Pressure as a handle on the bulk modulus of AlNi (CsCl type)

At which pressure does the bulk modulus of AlNi (CsCl type) come to 205.5 GPa, within 2.0 GPa? Calculations with PBEsol in Quantum ESPRESSO 7.5 answer this. Runs can only be set up at the following settings: 0, 2.5, 5 and 7.5 GPa.

The search begins at 0 GPa, which gives 173.3 GPa. Since the starting setting was an extreme one and its result came out too low, the search can only move in one direction. Trying 2.5 GPa gives 184.6 GPa. From a linear estimate based on the last two runs, the target lies near 7.1 GPa. The closest setting we can use is 7.5 GPa, giving 205.8 GPa. That is close enough to 205.5 GPa to lie within the tolerance, so the search stops after three runs.